**The minimum direct gap of ZnSe (zinc blende) as a function of pressure: locating a target value**

The aim here is to find the pressure at which the minimum direct gap of ZnSe (zinc blende) comes to 2.670 eV, within 0.006 eV. Each step is a B3PW91 calculation run in PySCF 2.15.1. The geometries used here come from an earlier relaxation with PBEsol. Since calculations could be done at 0, 0.5, 1, 1.5 and 2 GPa only, the question must be answered among these values.

We begin at 0 GPa and obtain 2.558 eV. The first run used a setting at the end of the available range, and its result was too low. Only settings on one side therefore remain, and the next to try is 1 GPa, which gives 2.624 eV. Fitting a straight line to the last two runs puts the target at about 1.70 GPa. We take 1.5 GPa, as close as we can get, and find 2.656 eV. Still short of the target, we push on to 2 GPa, where the result is 2.687 eV. Neither 1.5 GPa nor 2 GPa gives a result within the tolerance, although 2.670 eV lies between their results and the two are adjacent settings. The best we can report is 1.5 GPa, with 2.656 eV. A linear estimate places the target near 1.73 GPa.